Searching among crystals that contain zinc for a crystal with a chosen transverse speed of sound

Calculations at the SevenNet-l3i5 level in SevenNet are used here to find, one by one, which of 12 crystals that contain zinc has a transverse speed of sound of 1.9 km/s, within 0.1 km/s. For all candidates the mean atomic mass is known in advance, as the table shows.

| candidate | mean atomic mass (u) |
|---|---|
| Zn2Pb2Se3S (Pm) | 101.77 |
| Zn2Cd3Te5 (R3m) | 110.60 |
| MgZn2SeS2 (P3m1) | 49.69 |
| Zn2SiGeP4 (I-4) | 44.42 |
| ZnBeS2 (I-42d) | 34.63 |
| Na2MnZnO4 (P-6m2) | 28.79 |
| ZnNiB (Pmn2_1) | 44.96 |
| Zn5Te4Se (I-4m2) | 91.63 |
| ZnGa2O4 (spinel) | 38.40 |
| Mn4ZnCdS8 (F-43m) | 46.72 |
| ZnCdCu2O4 (Pm) | 46.11 |
| ZnCuS2 (P3m1) | 48.26 |

Guiding the choice is a rule from earlier results for crystals that contain zinc: as mean atomic mass rises, transverse speed of sound mostly falls.

1. A first calculation on MgZn2SeS2 yields 2.4 km/s.
2. Since the result is too high, Zn5Te4Se is chosen next for its higher mean atomic mass of 91.63 u, and it gives 1.9 km/s.

The search is complete after two runs, since this crystal meets the target.